Using PBEsol in GPAW, we seek the biaxial strain in the (0001) plane for which the density of TlPF6 (R-3m) comes to 4.74 g/cm³, allowing a tolerance of 0.01 g/cm³. Because the runs could be performed only at -1, 0, +1 and +2 %, the search for the wanted value is restricted to these settings.

At 0 %, the initial run gives 4.80 g/cm³.

The value so far was too high. Because stretching a crystal usually lowers its density, the next run used +1 %, which gave 4.74 g/cm³.

The search ends at +1 %, where the result of 4.74 g/cm³ meets the target of 4.74 g/cm³, after two runs.